At which biaxial strain in the (0001) plane does the longitudinal speed of sound of ZnBeTeSe (P3m1) come to 4.531 km/s, give or take 0.005 km/s? We answer this with PBEsol runs in Quantum ESPRESSO. The available settings are limited to -1.5, -1, -0.5 and 0 %, and the answer must be sought among these.

At -1 % the first run comes out at 4.601 km/s.

Too high so far. To see which direction helps, a second run at 0 %: 4.534 km/s. This falls within the tolerance of the target, and the search ends after two runs.